**The biaxial strain in the (0001) plane at which GeSn (P3m1) reaches a target mean nearest-neighbour distance**

The task is to set the biaxial strain in the (0001) plane so that the mean nearest-neighbour distance of GeSn (P3m1) is 2.5943 Å, give or take 0.0020 Å. We use PBEsol calculations in GPAW. Only the following settings are possible for the runs: -2, -1, 0, +1 and +2 %.

The first result, at +1 %, is 2.6057 Å.

It is known that stretching a crystal usually moves its atoms apart. The current value is too high, so the next setting was 0 %. This run gave 2.5954 Å. This is within the tolerance, and the search is finished.